At which pressure does the shortest interatomic distance of ZrN (rock salt) come to 2.123 Å, within 0.009 Å? This is answered with r2SCAN in the unnamed plane-wave code. Runs are available only at -2, -1, 0, 1.8, 3, 4.2, 7, 9, 15, 18, 30, 45, 50, 60, 75 and 100 GPa.

At 15 GPa, the first run gives 2.254 Å.
The next run uses 30 GPa and gives 2.223 Å. This choice follows from the last result, which was too high, and from the fact that pressure usually brings the atoms closer together.
A linear estimate from the last two runs puts the target near 78.4 GPa. The closest available setting is 75 GPa, which gives 2.152 Å.
A straight line through the last two points crosses the target at about 93.4 GPa. The run at 100 GPa, the nearest setting, gives 2.122 Å.
This is within the tolerance. The search ends here.